**Setting the pressure to hit a target mean nearest-neighbour distance for MnSe (rock salt)**

I looked for the pressure at which MnSe (rock salt) has a mean nearest-neighbour distance of 2.67 Å, within 0.01 Å. The runs used PBE in the unnamed code. Keep in mind that the settings are limited to 0, 2, 4 and 6 GPa.

At 6 GPa, the result was 2.63 Å. We are too low at this point. It is known that pressure usually brings the atoms closer together. That points to 2 GPa, which gives 2.67 Å. This lies within the tolerance of the target. The search took two runs.